**Finding the biaxial strain in the (0001) plane that gives Si2Ge2SnC (P3m1) a chosen strain normal to the plane**

The question is which biaxial strain in the (0001) plane brings the strain normal to the plane of Si2Ge2SnC (P3m1) to 0.6 %, within 0.1 %. Calculations with PET-MAD-S 1.6+D3(BJ) in UPET answer it. The set of possible settings is limited to -2, -1, +1 and +2 %.

Run one is at -2 %. It gives 0.9 %. The value so far is too high. It is known that a crystal that is stretched in a plane usually gets thinner across it. This points to -1 %. The run there gave 0.4 %. Settings -2 % and -1 % are neighbours. Their results enclose 0.6 %. Neither is within the tolerance. The nearest result belongs to -1 %: 0.4 %. A linear estimate gives about -1.4 %.